# Selecting one of the crystals of space group P-3m1 that contain silicon by its Debye temperature

Calculations with PBEsol in the unnamed code search 8 crystals of space group P-3m1 that contain silicon for a Debye temperature of 373.77 K, within 20.00 K. One candidate is calculated at a time. Earlier calculations give the volume per atom of each candidate. The table below lists them.

| candidate | volume per atom (Å³) |
|---|---|
| SiC5 | 7.180 |
| LaSi2Ge2 | 21.053 |
| Ru3Si2 | 13.723 |
| Nb4Si2CN | 13.536 |
| ZrSi2N3 | 9.241 |
| Zr2SiN3 | 10.422 |
| SiSn5 | 32.203 |
| Pd3Si2 | 14.776 |

Earlier results for crystals of space group P-3m1 that contain silicon suggest a rule. A larger volume per atom mostly comes with a lower Debye temperature. Candidates were chosen with this in mind.

Zr2SiN3 is calculated first. Its Debye temperature comes out as 660.32 K.

The value is too high. The search moves to a larger volume per atom. Pd3Si2, with 14.776 Å³, gives 274.28 K.

A straight line through the two latest results points to a volume per atom near 13.654 Å³. Ru3Si2 has a volume per atom of 13.723 Å³, the closest among those left. The result is 399.54 K.

Of the values computed in three runs, the one for Ru3Si2 (399.54 K) came closest. By those results and the search rule, the wanted crystal should have a volume per atom between 13.723 Å³ and 14.776 Å³. No untried candidate falls there, so the search ends without a result.